The question is which biaxial strain in the (11-20) plane brings the volume per atom of Si5Ge6C (P3m1) to 19.94 Å³, within 0.03 Å³. Calculations with SevenNet-0 in SevenNet answer it. The set of possible settings is limited to -2.4, -1.6, -0.8 and 0 %.

Run one is at -0.8 %. It gives 20.13 Å³. The value so far is too high. It is known that stretching a crystal usually gives it more volume. This points to -2.4 %. The run there gave 19.78 Å³.

The linear estimate from the last two runs is about -1.67 %. The closest setting on offer is -1.6 %. The result is 19.95 Å³. This matches the target within the tolerance. The search ends here.